Among 14 crystals of space group R3m, a crystal with an effective hole mass of 0.89 mₑ ± 0.03 mₑ is sought. Candidates are calculated one after another using GPAW 26.7.0 at the GLLB-SC level. The crystal structures used here had previously been relaxed with PBEsol.

The band gap of each candidate is known from earlier calculations and is listed below.

```
candidate,band gap (eV)
GaInP2,1.5
MgZnSe2,3.0
MgCdSeS,3.2
HfSiGe4N8,3.1
MgHgS2,1.8
ZnCdTeSe,1.5
MgZnSeS,3.4
Al2O3,7.3
AlBAs2,0.9
ZnPbSeS,1.9
ZnSiCS,2.0
HfSiC2,2.4
MgPbSeS,1.6
HfTiPb2O6,4.3
```

Earlier results for crystals of space group R3m show that those with a larger band gap mostly have a larger effective hole mass. This is used to guide the choice of candidates.

A first calculation for ZnSiCS gave an effective hole mass of 0.51 mₑ. As the last result is too low, HfTiPb2O6, with a larger band gap (4.3 eV), was calculated next and gave 0.73 mₑ. To bring the value up, the next pick had a larger band gap. It was Al2O3, whose band gap was 7.3 eV, and the result was 0.89 mₑ. The target of 0.89 mₑ is thereby met within the tolerance, and this crystal is identified as the one sought.